At which biaxial strain in the (0001) plane does the density of SiGe3 (P3m1) reach 4.29 g/cm³, within 0.01 g/cm³? We answer this with PBE calculations in CP2K. Only the settings 0, +1, +2 and +3 % are admissible for the calculations.

Starting from +1 %, the calculation gives 4.37 g/cm³. +2 % is chosen next because the value is too high and stretching a crystal usually lowers its density. This run gives 4.29 g/cm³. The result is close enough to the target of 4.29 g/cm³, so no further runs are needed.